At what biaxial strain in its plane does the mean nearest-neighbour distance of HfSn2S6 (single layer) reach 2.568 Å, within 0.002 Å? Calculations with PBEsol in Quantum ESPRESSO answer the question. The calculations could be run only at 0, +1.2, +2.4 and +4.8 %.

The search begins at 0 %, which gives 2.551 Å. The value stands too low at this point. Because stretching a crystal usually moves its atoms apart, the right move is clear. The search goes to +2.4 %. There it finds 2.572 Å. The runs at 0 % and +2.4 % bracket the target. A run at +1.2 %, in between, gives 2.561 Å. The search ends without a match. Settings +1.2 % and +2.4 % are neighbours, and the target of 2.568 Å lies between their results. Neither result is within the tolerance, though. The closer of the two is +2.4 %, at 2.572 Å. A straight line between them would reach the target at about +2.0 %.